## Minimum direct gap across films that contain gallium

This page tracks a search among 10 films that contain gallium. The goal is a minimum direct gap of 2.143 eV, give or take 0.050 eV. Candidates are calculated one by one with r2SCAN in VASP. The table below shows the mean nearest-neighbour distance for each candidate. These values come from earlier calculations.

| candidate | crystal structure | film | mean nearest-neighbour distance (Å) |
|---|---|---|---|
| AgGaS2(110) | I-42d | 4.1 Å | 2.2666 |
| Ga3Sb2As(010) | Imm2 | 6.3 Å | 2.5354 |
| GaInO3(11-20) | R3c | 5.3 Å | 1.9556 |
| Ga3InAs2P2(010) | Cm | 6.0 Å | 2.3862 |
| GaP(110) | zinc blende | 7.7 Å | 2.3304 |
| AlGa4As4P(100) | Imm2 | 4.0 Å | 2.3539 |
| Al2GaInSb2P2(010) | Cm | 4.1 Å | 2.4016 |
| Al2GaAs3(010) | Imm2 | 6.1 Å | 2.4394 |
| AlGa2SbAs2(100) | I-4m2 | 4.1 Å | 2.4310 |
| Al3GaBiAs3(11-20) | R3m | 6.2 Å | 2.4806 |

For films that contain gallium, earlier results link mean nearest-neighbour distance and minimum direct gap. As the mean nearest-neighbour distance rises, the minimum direct gap usually falls. The choice follows that link.

We start with Ga3Sb2As(010). The result is 0.776 eV.

Since the value is too low, we look for a smaller mean nearest-neighbour distance. AgGaS2(110) has 2.2666 Å. It gives 3.096 eV.

A linear estimate from the last two points suggests a mean nearest-neighbour distance near 2.3770 Å. The closest remaining crystal is Ga3InAs2P2(010), at 2.3862 Å. The result is 0.913 eV.

Drawing a straight line through the last two results gives a mean nearest-neighbour distance of about 2.3188 Å. We pick GaP(110), whose mean nearest-neighbour distance of 2.3304 Å is closest. It gives 2.139 eV.

This is the crystal the search was after. It took four runs to find it.